Which pressure gives Al2InAs2P (I-4m2) a minimum direct gap of 1.221 eV, within 0.005 eV? Runs with PBE in CP2K are carried out until this is settled. The calculations use structures that had previously been relaxed with r2SCAN. Runs are available at 0, 0.5, 1 and 2 GPa and at no other settings.

We begin at 2 GPa and obtain 1.329 eV. An initial value above the target, obtained at the limit of the range, left settings on only one side to try. Next was 1 GPa: 1.283 eV.

According to a straight line through the last two points, the target lies at roughly -0.35 GPa. At 0 GPa, the nearest available setting, the value is 1.224 eV. Since this is within the tolerance, the search is complete.